### Setting the uniaxial stress of LaPt5 (P6/mmm) by strain along [1-100] under uniaxial stress

Using UPET at the PET-OMAD-S level, we searched for the strain along [1-100] under uniaxial stress giving LaPt5 (P6/mmm) a uniaxial stress of -2.668 GPa, within 0.300 GPa. We can carry out calculations at -1.6, -0.8, +0.8 and +1.6 %, and at no other settings.

The first run, at +1.6 %, gives 2.593 GPa.

The value so far is too high. Since more stretching needs more tensile stress, the next run uses -0.8 %, which gives -1.337 GPa.

A straight line through the last two runs reaches the target at about -1.61 %. The nearest available setting is -1.6 %, which gives -2.860 GPa.

That falls within the tolerance, which ends the search after three runs.